## Search over biaxial strain in the (001) plane for a wanted band gap of Lu2Si2O7 (C2/m)

The biaxial strain in the (001) plane at which the band gap of Lu2Si2O7 (C2/m) reaches 4.74 eV, within 0.02 eV, was determined by calculations with PBE in VASP. Runs can only be carried out at the following settings: 0, +1, +2 and +3 %.

A value of 4.85 eV was obtained from the first run, at 0 %.

Since the first run already used an extreme setting and its value came out too high, the search could only continue in one direction. The next run was made at +1 %, which gave 4.75 eV.

This lies within the tolerance, and the search was stopped after two runs.